# Finding the biaxial strain in the (110) plane at which RbZnF3 (cubic perovskite) reaches a target density

At which biaxial strain in the (110) plane does the density of RbZnF3 (cubic perovskite) come to 5.05 g/cm³, within 0.01 g/cm³? This is determined with PBEsol in Quantum ESPRESSO. Calculations are available only at -1, 0, +1 and +2 %.

Starting at 0 %, the result is 4.99 g/cm³.

As stretching a crystal usually lowers its density and the result so far is too low, the search moves to -1 %, giving 5.05 g/cm³.

The target of 5.05 g/cm³ is thus met within tolerance, after two runs.